The pressure at which the band gap of Mg3H4Se5 (P-3m1) reaches 2.355 eV, within 0.020 eV, is sought here by calculations with PBE+D3(BJ) in VASP. The settings considered here are restricted to 0, 2, 4 and 6 GPa.

The search is begun at 4 GPa, where 2.234 eV is found. The result falls short of the target. A second run, at 0 GPa, is needed to establish the direction, and it gives 2.462 eV. A linear estimate from the last two runs places the target near 1.9 GPa. The closest setting available is 2 GPa, and it yields 2.350 eV. This lies within the tolerance, and the search was concluded after three runs.